The aim was an effective electron mass of 1.027 mₑ for ZnH6C2 (P2_1/c), with a tolerance of 0.050 mₑ, reached by varying the pressure. All runs were done in the unnamed code at the HSE06+D3(BJ) level. All crystals were taken in structures that had already been relaxed with r2SCAN+D3(BJ). Runs were available for 0, 0.5, 1 and 2 GPa, and only for these.

Starting at 0 GPa, the calculation returned 0.726 mₑ. The value from the first run was too low. That run had used an extreme setting, so all remaining settings lay on one side of it, and 0.5 GPa came next, giving 1.026 mₑ. This lay close enough to 1.027 mₑ, and the search was ended after two runs.